The task: find, among 9 crystals of three elements, a crystal whose band gap equals 0.726 eV to within 0.100 eV. PBEsol calculations in Quantum ESPRESSO handle one candidate at a time. The structures come from a prior relaxation with PBE. The candidates and their known mean atomic masses:

\begin{tabular}{lr}
\hline
candidate & mean atomic mass (u) \\
\hline
LaYO3 (P3m1) & 55 \\
Cd3Te2Se (Imm2) & 112 \\
Al4SbAs3 (Amm2) & 57 \\
Ga4SbAs5 (Cm) & 78 \\
CsCuCl3 (P6\_3/mmc) & 61 \\
SiGe6O8 (P6\_3mc) & 39 \\
Mn2ZnTe4 (spinel) & 98 \\
In2CdO4 (spinel) & 58 \\
LiNO2 (Imm2) & 13 \\
\hline
\end{tabular}

Earlier results for crystals of three elements show that those with a higher mean atomic mass mostly have a smaller band gap. We use this to guide the choice.

The first candidate is CsCuCl3, and its band gap comes out as 0.000 eV.

The result falls short of the target. Next comes LaYO3, whose mean atomic mass is lower at 55 u, and it yields 3.956 eV.

A straight line through the last two results places the target at a mean atomic mass of about 60 u. Among the remaining candidates, In2CdO4 comes nearest, with 58 u, and gives 0.793 eV.

That matches the target 0.726 eV within the tolerance, and the search stops at this crystal after three runs.